It was to be determined which of 13 crystals that contain bismuth has a mean nearest-neighbour distance of 2.654 Å within 0.050 Å. Candidates were calculated one after the other using Quantum ESPRESSO 7.5 at the PBEsol level. The mean atomic mass was available for every candidate in advance and is tabulated below.

```
candidate,structure,mean atomic mass (u)
Tl2BiSb,P4/mmm,185
Ca2ScBiO6,P4/mmm,43
Rb3BiCl6,Fm-3m,68
SrTiBi2O6,R32,65
BiHF2,P4/mmm,62
BiO2,fluorite,80
MgReBiSb,I4/mmm,135
ScInBi2O6,R-3,67
La2Bi,I4/mmm,162
Al4Bi3As,P-4m2,101
LiSn2BiO6,R3,55
BaBiClO2,Cmcm,83
CdBiClO2,Cmcm,78
```

Earlier results for crystals that contain bismuth show that those with a higher mean atomic mass mostly have a larger mean nearest-neighbour distance. This is used to guide the choice of candidates.

A first calculation for BaBiClO2 gave 2.503 Å.

The value falls short of the target. Accordingly, Al4Bi3As, whose mean atomic mass is higher at 101 u, was calculated next and yielded 2.655 Å.

This crystal meets the tolerance and is recorded as the result of the search, which required two runs.